Calculations with PBE in GPAW serve to establish the strain along [110] under uniaxial stress at which LiZnP (half-Heusler) attains a volume per atom of 16.033 Å³, within 0.010 Å³. The available runs are restricted to the settings 0, +0.75, +1.5 and +2.25 %.

At +2.25 %, the first run yields 16.111 Å³. It is known that stretching a crystal usually gives it more volume. With the present value too high, the appropriate next setting is +0.75 %, and it gives 15.956 Å³.

A linear estimate from the last two runs places the target near +1.50 %. The closest setting available, +1.5 %, yields 16.033 Å³. This lies within the tolerance, and the search is complete after three runs.